### Finding the number of layers that sets the minimum direct gap of WMoSe3S (Pmn2_1)

We ask at which number of layers the minimum direct gap of WMoSe3S (Pmn2_1) reaches 1.23 eV, within 0.04 eV. LDA calculations in VASP 6.6.1 answer this. All geometries had been optimized with PBE+D3(BJ) before this work. Calculations are available only at 1, 2, 3 and 4 layers.

A first run at 4 layers yields 0.71 eV. The search began at an end of the available settings. That result falls short of the target. The next candidate is 2 layers, on the only side left. It yields 1.21 eV. The tolerance is met, and the search ends here.